The question here is at which pressure the lattice parameter a of GaInTe2 (I4/mcm) reaches 8.262 Å, within 0.020 Å. We answer it with HISS+SOC calculations in the unnamed plane-wave code. Runs can only be done at the following settings: 0, 1, 2 and 4 GPa.

Starting at 0 GPa, we get 8.505 Å. Running 2 GPa next gives 8.267 Å. The choice of side comes from the fact that pressure usually shortens the lattice parameters, and the value before it was too high. With that, the result is inside the tolerance and no further runs are needed.